Using PET-OMAD-S in UPET, candidates from 11 crystals of space group P4/mmm that contain rhodium are calculated one after the other until one has a linear thermal expansion coefficient at 300 K within 0.30 ×10⁻⁶/K of 11.67 ×10⁻⁶/K.

Bulk moduli for each candidate, from earlier calculations:

| candidate | bulk modulus (GPa) |
|---|---|
| Al2NiRh | 172.8 |
| Al2CuRh | 153.3 |
| PdRh | 246.2 |
| TaRh | 234.7 |
| Mg2AuRh | 108.4 |
| NbRhIr2 | 276.3 |
| TaCo2Rh | 243.9 |
| ZnAlRh2 | 191.4 |
| RhIr | 334.3 |
| PtRh | 280.2 |
| TaRh2Ir | 280.9 |

For crystals of space group P4/mmm that contain rhodium, past results show a higher bulk modulus usually together with a smaller linear thermal expansion coefficient at 300 K. Candidates are picked accordingly.

1. First candidate: NbRhIr2, with a linear thermal expansion coefficient at 300 K of 6.35 ×10⁻⁶/K.
2. The result lies below the target, so the search moves to a lower bulk modulus. Al2NiRh, at 172.8 GPa, gives 11.62 ×10⁻⁶/K.

Close enough to 11.67 ×10⁻⁶/K. This crystal is the one, found after two runs.